### Matching a wanted transverse speed of sound within crystals with the cubic perovskite structure

We search 9 crystals with the cubic perovskite structure for a transverse speed of sound of 4.7 km/s, within 0.1 km/s, running LDA in SIESTA 5.4.2 on a single candidate at each step.

Earlier calculations give the mean nearest-neighbour distance of each candidate, as listed below.

| candidate | mean nearest-neighbour distance (Å) |
|---|---|
| SrGeO3 | 2.054 |
| MgAgF3 | 2.077 |
| SrTiO3 | 2.088 |
| TiBiO3 | 2.113 |
| KTaO3 | 2.137 |
| PbTiO3 | 2.109 |
| SrGeS3 | 2.574 |
| ZnTlF3 | 2.190 |
| KZnF3 | 2.156 |

The search draws on earlier results for crystals with the cubic perovskite structure, which show that a larger mean nearest-neighbour distance mostly comes with a lower transverse speed of sound.

The first candidate is SrGeS3, with a transverse speed of sound of 2.9 km/s. To bring the result up toward the target, we choose a smaller mean nearest-neighbour distance: ZnTlF3 with 2.190 Å, giving 2.1 km/s. For ZnTlF3, the rule of thumb fails: the result moves away from the target. The mean nearest-neighbour distance is therefore only a rough guide, and we keep searching. To bring the result up toward the target, we choose a smaller mean nearest-neighbour distance: SrGeO3 with 2.054 Å, giving 4.7 km/s. With 4.7 km/s, SrGeO3 falls within the tolerance, and the search stops after three runs.